Finding the pressure that gives SnPbSeS (R3m) the required lattice parameter a

To find the pressure that gives SnPbSeS (R3m) a lattice parameter a of 4.1666 Å (within 0.0030 Å), we ran a series of PBEsol calculations in ABINIT 10.8.3. Only the settings 0, 1, 2 and 3 GPa can be used here, so any value in between has to be judged from these runs.

Starting at 0 GPa, we obtain 4.1891 Å. At this point the result is too high. It is known that pressure usually shortens the lattice parameters. Following that, the next run uses 1 GPa, and the value there is 4.1655 Å. That result is close enough to the target, and the search ends.